AlCuS2 (P6_3/mmc): finding the strain along [11-20] under uniaxial stress that gives the wanted maximum zone-centre phonon frequency without LO shift

I want to know at which strain along [11-20] under uniaxial stress the maximum zone-centre phonon frequency without LO shift of AlCuS2 (P6_3/mmc) reaches 494.1 cm⁻¹, within 0.6 cm⁻¹. I answer this with PBEsol calculations in VASP 6.6.1. The available runs cover -1.2, 0, +1.2 and +2.4 % and nothing in between.

At 0 % the result is 498.2 cm⁻¹. Since the result is too high and one point gives no direction, I add a run at +1.2 %. It gives 494.4 cm⁻¹. This lies close enough to the target of 494.1 cm⁻¹, and I stopped after two runs.